The question is at which pressure the Debye temperature of CsF (rock salt) equals 172 K, to within 1 K. It is answered by PBEsol calculations carried out in Quantum ESPRESSO. Runs are available only at the following settings: 0, 1, 2 and 3 GPa.

Starting at 0 GPa, the result is 167 K.

The initial run, at the outermost available setting, gave a value that is too low. One side of the range is left. 2 GPa is tried next and yields 174 K.

From a linear estimate the target lies at about 1.4 GPa. At 1 GPa, the nearest available setting, the value is 171 K.

At 1 GPa, with 171 K, the condition is fulfilled, and the search ends after three runs.

The table records each run in the sequence in which it was performed.

| pressure (GPa) | elastic Debye temperature (K) |
|---|---|
| 0 | 167 |
| 2 | 174 |
| 1 | 171 |